Finding the biaxial strain in the (100) plane that gives Ta3NbO10 (Cm) the band gap we want

Which biaxial strain in the (100) plane gives Ta3NbO10 (Cm) a band gap of 2.060 eV, to within 0.020 eV? We find out by calculating with PBEsol in GPAW 26.7.0. The runs are limited to -1.5, -0.75, 0, +0.75 and +1.5 %, and nothing in between.

We begin with 0 %, which gives 1.870 eV. That is too low, and one run doesn't tell us which way to go, so we try +1.5 % next, which gives 1.854 eV. Wrong direction. We go to the other side, to -0.75 %, and get 2.061 eV. This one lands close enough to 2.060 eV, inside the tolerance, and the search ends.

Here are all the runs we just went through, in the order we made them.

```
strain (%),band gap (eV)
0,1.870
1.5,1.854
-0.75,2.061
```